# Biaxial strain in the (001) plane needed for a target strain normal to the plane in Hf2NiPtSi4 (Pm)

Target: a strain normal to the plane of −1.7 % for Hf2NiPtSi4 (Pm), within 0.2 %. Setting varied: biaxial strain in the (001) plane. Method: PBEsol in GPAW 26.7.0. Values are available at -1.5, -0.75, +0.75 and +1.5 %. Other settings have no entries.

At +0.75 %, the first run gives −0.9 %. The current value is too high. The next setting is +1.5 %, because a crystal that is stretched in a plane usually gets thinner across it. The result is −1.7 %. This matches the target of −1.7 % within the tolerance. The search stops after two runs.